Tuning the mean nearest-neighbour distance of BaSrTi2O6 (P4/mmm) by strain along [110] under uniaxial stress

The aim is to find the strain along [110] under uniaxial stress at which the mean nearest-neighbour distance of BaSrTi2O6 (P4/mmm) reaches 2.123 Å, within 0.001 Å. Calculations with rigid-ion Morse in LAMMPS 22 Jul 2025 answer this. Calculations could be carried out at -2.4, -1.6, -0.8 and 0 % and at no other settings.

The first run, at 0 %, gives 2.134 Å. The result so far is too high. It is known that stretching a crystal usually moves its atoms apart. The next run therefore uses -0.8 %. It gives 2.132 Å.

The result moved toward the target but fell short. We continue to -2.4 %. This gives 2.123 Å. The result is within the tolerance. No further runs are needed.